We calculate the mean nearest-neighbour distance of 13 crystals of three elements one by one with PBE in GPAW 26.7.0 until one lands within 0.04 Å of 2.15 Å.

The mean atomic mass is known beforehand for each candidate:

```
candidate     structure  mean atomic mass (u)
ZrHfH4             C2/m                  45.6
Rb2SnF6           P-3m1                  44.8
Fe3CoB4              Pm                  33.7
GaBO3              R-3c                  25.7
WSn3S8             R-3m                  66.4
InTlPt     half-Heusler                 171.4
Hf3VSi8            C222                  67.6
AlGa2Sb3           Imm2                  88.6
HfGeO4           P2_1/m                  52.5
Ba2NCl             R-3m                  81.0
Ba3SiO            Pm-3m                  91.2
AgAsS2             R-3m                  61.7
B2SbAs            P-4m2                  54.6
```

Among crystals of three elements, those with a higher mean atomic mass mostly have a larger mean nearest-neighbour distance, according to earlier results. We use this to choose the next candidate. The first candidate is GaBO3, with a mean nearest-neighbour distance of 1.51 Å. To raise the value, we pick a crystal with a higher mean atomic mass, Ba2NCl at 81.0 u. It gives 2.95 Å. Fitting a straight line to the last two points gives a mean atomic mass of roughly 50.3 u. Of the remaining crystals, HfGeO4 comes closest at 52.5 u. It yields 1.88 Å. A straight line through the last two results puts the target at a mean atomic mass of about 59.7 u. The closest remaining candidate is AgAsS2, at 61.7 u, and it gives 2.65 Å. From the last two results, a linear estimate gives a mean atomic mass of about 55.7 u. The closest candidate left is B2SbAs (54.6 u), which gives 2.16 Å. That value meets the target, which identifies this crystal and ends the search.